This search targets a minimum direct gap of 1.3 eV (within 0.1 eV) among 14 crystals that contain tin. I calculate candidates one by one with PBE+rVV10L in VASP. The structures used here had been relaxed beforehand with PBEsol, a different method.

For guidance, the table below gives the known mean atomic mass of each candidate.

```
candidate,mean atomic mass (u)
Cd2GeSnO6 (R3),51.2
ZnAg2SnS4 (I-42m),66.0
ZnAg2SnS4 (Pmn2_1),66.0
SnO2 (Pbcn),50.2
Si4Ge5Sn (Cm),59.4
Ca2SnO4 (Pbam),37.6
Hf3SnO8 (P-4m2),65.2
Sn2CO6 (C2),38.4
ZrSnS4 (I-4),56.4
SrCaSn2O6 (P4/mmm),46.1
ZnAg2SnS4 (I-4),66.0
CdSnO3 (C2/m),55.8
CdSnO3 (Pnma),55.8
InCuSn2P4 (I-4),67.5
```

Among crystals that contain tin, a higher mean atomic mass has mostly gone with a smaller minimum direct gap in earlier results, and I rely on this to choose among the candidates.

1. Si4Ge5Sn is calculated first and gives 0.5 eV.
2. Too low. A crystal with a lower mean atomic mass comes next, namely SnO2 at 50.2 u, which gives 1.3 eV.

SnO2 reaches the target with 1.3 eV, after two runs in total.